The aim is the biaxial strain in the (0001) plane at which GeSeS (P3m1) has a mean nearest-neighbour distance of 2.4816 Å (tolerance 0.0010 Å). Runs were done with PBE+D3 in CP2K. There are no runs outside -2.4, -1.6, -0.8 and 0 %, so intermediate settings cannot be checked.

Starting at 0 % gives 2.5001 Å.

The value so far is too high. Since stretching a crystal usually moves its atoms apart, the next setting to try is −1.6 %, which gives 2.4822 Å. That is within the tolerance of the target, so the search stops here after two runs.